**Finding the biaxial strain in the plane normal to [001] that gives HgS (zinc blende) a target volume per atom**

This workflow looks for the biaxial strain in the plane normal to [001] that brings the volume per atom of HgS (zinc blende) to 27.09 Å³, with a tolerance of 0.02 Å³. The calculations use PBE in the unnamed code. Only the settings -2.5, -2, -1.5, -1, -0.5, 0, +0.5, +1, +1.5, +2, +2.5 and +3 % can be computed.

The first run, at 0 %, gives 26.89 Å³. The next setting follows from the fact that stretching a crystal usually gives it more volume. Since the value so far is too low, the run is made at +1 %, and the result is 27.02 Å³.

From the last two runs, a linear estimate puts the target at about +1.54 %. The run is made at +1.5 %, the nearest available setting, and gives 27.08 Å³. This result is within the tolerance, so the search ends here.

The table below lists every run described above, in the order in which it was made.

```
strain (%)  volume per atom (Å³)
0                          26.89
1                          27.02
1.5                        27.08
```